Calculations with PET-OMat-S in UPET are used to find a strain along [001] under uniaxial stress for Zn7HgTe7Se (Pm). At that setting, the uniaxial stress should equal 0.786 GPa within 0.200 GPa. The choice of setting is limited. A run can be made at -2, -1, +1 and +2 % only.

We begin at -1 %. The result is -0.786 GPa. The current value is too low. We recall that more stretching needs more tensile stress. This points to +1 % as the next setting, and the calculation gives 0.738 GPa. The result is close enough to 0.786 GPa. The search is complete after two runs.